Calculations with r2SCAN in VASP are used to find out at which biaxial strain in the (001) plane the minimum direct gap of K2Se (antifluorite) equals 2.642 eV, to within 0.010 eV. Calculations are possible at 0, +1.2, +2.4 and +3.6 %. Settings in between these values are not covered.

The first run, at +3.6 %, gives 2.491 eV. Because the first run was made at an extreme setting and came out too low, every remaining choice lies on one side of it. The workflow therefore moves to +2.4 %, and this run returns 2.551 eV.

The last step went the right way but not far enough, so the next run is at 0 %, further on. It gives 2.671 eV. The runs at 0 % and +2.4 % bracket the target. A run at +1.2 %, which lies between them, gives 2.611 eV. The target of 2.642 eV lies between the results for 0 % and +1.2 %, which are neighbouring settings, but neither result is within the tolerance. The closest is 0 %, with 2.671 eV. A straight line between the two results reaches the target at about +0.6 %.